I looked for the biaxial strain in the (0001) plane that brings the mean nearest-neighbour distance of ReMoTe2S2 (P3m1) to 2.500 Å, within 0.001 Å, using PBE+D3(BJ) in GPAW. Runs are limited to -0.8, 0, +0.8 and +1.6 %, and no other settings are available.

The first run, at 0 %, gives 2.503 Å.

The current value is too high, and stretching a crystal usually moves its atoms apart. That makes -0.8 % the sensible next step. It gave 2.500 Å.

Good enough, as it's inside the tolerance, and the search ends there.